# Finding a crystal with a given density among crystals that contain hafnium

The question is which of 14 crystals that contain hafnium has a density of 5.399 g/cm³. A tolerance of 0.300 g/cm³ is allowed. Each candidate is calculated one at a time with r2SCAN in VASP.

The following table shows the mean atomic mass for each candidate. These values are known in advance.

| candidate | structure | mean atomic mass (u) |
|---|---|---|
| HfTiO4 | I4_1md | 48.4 |
| HfPdGe | P4/nmm | 119.2 |
| Hf4TiNbN6 | P3m1 | 78.2 |
| HfZnBi | Pmmn | 151.0 |
| ZrHfTaSi | Pm | 119.7 |
| HfTiW2Si4 | Pm | 88.3 |
| MgSc2HfO6 | Imm2 | 38.9 |
| HfPd2 | I4/mmm | 130.4 |
| Hf2GeO6 | P-3m1 | 58.4 |
| HfGe | NiAs type | 125.6 |
| ZrHfTi2N2 | Amm2 | 65.6 |
| ZrHfTiRuN4 | Pm | 59.3 |
| Hf4WC5 | R-3m | 95.8 |
| Sr3Sc2HfO9 | P-3m1 | 45.0 |

Among crystals that contain hafnium, a higher mean atomic mass mostly goes with a higher density. Earlier results show this. We use it to pick the next candidate.

HfGe is calculated first. Its density is 10.094 g/cm³. The value is too high. We choose Hf2GeO6, whose mean atomic mass is lower, at 58.4 u. It returns 9.590 g/cm³. This is too high. So a crystal with a lower mean atomic mass comes next. That is MgSc2HfO6, with a mean atomic mass of 38.9 u. It gives 5.407 g/cm³. This crystal meets the target of 5.399 g/cm³. The search stops here.